# Which of the crystals of three elements has the minimum direct gap we want

Here's the question. We have 11 crystals of three elements. Which one has a minimum direct gap of 3.73 eV, within 0.10 eV? We calculate the minimum direct gap with r2SCAN+D3(BJ)-ATM in the unnamed plane-wave code, one candidate at a time.

Earlier calculations gave the mean nearest-neighbour distance for every candidate. The table lists them.

| candidate | structure | mean nearest-neighbour distance (Å) |
|---|---|---|
| MgGeP2 | I-42d | 2.38 |
| LiAg3O2 | R-3m | 1.91 |
| Zr4HfO10 | Immm | 2.19 |
| MgZnSe2 | Pmc2_1 | 2.47 |
| SnSiO4 | F-43m | 1.66 |
| MgGeO3 | Cmcm | 1.93 |
| Li3LaBi2 | P-3m1 | 2.92 |
| Li2TiF6 | P4_2/mnm | 1.90 |
| Li5NCl2 | R-3m | 2.17 |
| WMoSe4 | P-6m2 | 2.53 |
| Al7AsP6 | Cm | 2.37 |

For crystals of three elements, a larger mean nearest-neighbour distance mostly goes with a smaller minimum direct gap. That is what earlier results show. So it guides our choice.

1. We start with Al7AsP6. Its minimum direct gap comes out at 2.13 eV.
2. Below target. Next is MgGeO3, whose mean nearest-neighbour distance is smaller, at 1.93 Å. We get 3.76 eV.

That is within the tolerance of the target. So we have found it, after two runs.